We search 12 crystals of space group I4/mmm for a crystal whose elastic constant C33 is 277.0 GPa to within 20.0 GPa. Each candidate is calculated separately with MACE-MPA-0, using MACE 0.3.16.

The volume per atom of each candidate is known from earlier calculations and is listed in the table below.

| candidate | volume per atom (Å³) |
|---|---|
| TaNb6 | 18.278 |
| V7Ni | 13.036 |
| HfAl3 | 16.916 |
| Rb5Sr2As3 | 39.464 |
| Ba2PdPbO4 | 18.185 |
| TiAl3 | 15.573 |
| HfTi2CN2 | 10.576 |
| Mg4Bi2O | 20.298 |
| Zr2HfN3 | 12.056 |
| CaC2 | 16.363 |
| AuSn3 | 25.002 |
| Zn3N2 | 11.972 |

Among crystals of space group I4/mmm, a larger volume per atom has mostly gone with a lower elastic constant C33 in earlier results. This guides which candidate to try next. Starting with Rb5Sr2As3, we obtain 26.8 GPa. The value is too low. AuSn3, whose volume per atom is smaller at 25.002 Å³, comes next and gives 63.7 GPa. This is too low, so we move to a crystal with a smaller volume per atom: TiAl3, with 15.573 Å³. It gives 245.6 GPa. A linear estimate from the last two results places the target near a volume per atom of 13.945 Å³. The nearest remaining candidate is V7Ni (13.036 Å³), which yields 275.2 GPa. The result is within the tolerance, so this is the crystal we were looking for.